# Search among crystals of four elements for a target band gap

The question was which of 12 crystals of four elements had a band gap of 3.28 eV, within 0.10 eV. It was answered by HSE06 calculations in VASP 6.6.1, one candidate after another. The structures used here had first been relaxed with r2SCAN. The table below gives the known mean atomic mass of each candidate.

```json
[
  {"candidate": "Mg2Cd2TeS3 (R3m)", "mean atomic mass (u)": 62.2},
  {"candidate": "LiLaSb2O7 (I-4m2)", "mean atomic mass (u)": 45.6},
  {"candidate": "AlWCN (P3m1)", "mean atomic mass (u)": 59.2},
  {"candidate": "MgAg2GeSe4 (Ama2)", "mean atomic mass (u)": 78.6},
  {"candidate": "NaLi2LaP2 (P-3m1)", "mean atomic mass (u)": 39.6},
  {"candidate": "AlGaBiAs (I2_12_12_1)", "mean atomic mass (u)": 95.2},
  {"candidate": "HfSi2SnO8 (Cm)", "mean atomic mass (u)": 40.1},
  {"candidate": "SrZrPI (R3m)", "mean atomic mass (u)": 84.2},
  {"candidate": "Al5In3As4P4 (P1)", "mean atomic mass (u)": 56.4},
  {"candidate": "AlGa7Sb4As4 (P3m1)", "mean atomic mass (u)": 81.4},
  {"candidate": "Mg2Zn2SeS3 (Pmm2)", "mean atomic mass (u)": 44.3},
  {"candidate": "BaHg2AsP (P4mm)", "mean atomic mass (u)": 128.9}
]
```

For crystals of four elements, earlier results indicated that the band gap is mostly smaller where the mean atomic mass is higher. This was used to pick candidates.

The first calculation, for AlGa7Sb4As4, gave a band gap of 0.00 eV. This was too low, so a crystal with a lower mean atomic mass came next: HfSi2SnO8, with a mean atomic mass of 40.1 u. It gave 4.88 eV. A straight line through the last two results put the target at a mean atomic mass of about 53.6 u. Of the crystals left, Al5In3As4P4 came nearest (56.4 u), and it gave 2.11 eV. The straight line through the two latest results met the target at a mean atomic mass of about 49.5 u, and LiLaSb2O7, at 45.6 u, was the nearest candidate left. It gave 1.65 eV. Against expectation from the mean atomic mass, the result for LiLaSb2O7 moved away from the target. The search continued with other candidates. Being too low, this pointed to a crystal with a lower mean atomic mass. The choice was Mg2Zn2SeS3, with 44.3 u, and it gave 3.33 eV. This was the crystal that had been looked for, and the search ended after five runs.